I looked for the shear strain between [1-100] and [0001] at which GeSnTe2 (R-3m) has a mean nearest-neighbour distance of 2.975 Å, within 0.005 Å. The runs used PET-OMAD-S in UPET. Keep in mind that the settings are limited to 0, +2.25, +4.5 and +6.75 %.

I began with a run at 0 %. It came out at 3.008 Å. The first run used a setting at one end of the range, and its value was too high. So only settings on one side are left. Next I tried +4.5 %. It gives 2.948 Å. From the last two runs, a linear estimate gives roughly +2.5 %. So I ran +2.25 %, the nearest setting. That gave 2.978 Å. This lies within the tolerance of the target. The search took three runs.